## Searching crystals that contain indium for a target mean nearest-neighbour distance

Among 12 crystals that contain indium, which one has a mean nearest-neighbour distance of 2.820 Å, to within 0.020 Å? Each candidate is calculated in turn with PBEsol, using the unnamed plane-wave code.

Each candidate is listed below together with its mean atomic mass, which is known in advance.

```
candidate,structure,mean atomic mass (u)
In3Ag4Au,P-6m2,121.6
InBP2,R-3m,46.9
In3Au2Sn,R-3m,142.9
InCu3,P6_3/mmc,76.4
In2CuAgSe4,I-4,89.6
InTlPN,R3m,91.0
InSn,NiAs type,116.8
AlIn2As2P,Cm,72.9
InAgSeS,P3m1,83.4
InTlSbN,P3m1,113.7
Cs2InAgBr3Cl3,Cmmm,83.5
Ga3In5Ir4,P-43m,129.3
```

To guide the choice, we rely on earlier results for crystals that contain indium: where the mean atomic mass is higher, the mean nearest-neighbour distance is mostly larger as well.

1. The first candidate is Cs2InAgBr3Cl3, whose mean nearest-neighbour distance comes out at 2.793 Å.
2. Too low. A higher mean atomic mass should help, so In2CuAgSe4 is next, with a mean atomic mass of 89.6 u. It gives 2.476 Å.
3. This result for In2CuAgSe4 goes against the rule of thumb, moving away from the target. The mean atomic mass is evidently not the only factor, so the search goes on. Since the value is too low, we try Ga3In5Ir4, whose mean atomic mass is higher at 129.3 u. The result is 2.651 Å.
4. Since the value is too low, we try In3Au2Sn, whose mean atomic mass is higher at 142.9 u. The result is 2.832 Å.

This is the crystal we were looking for, so the search stops here.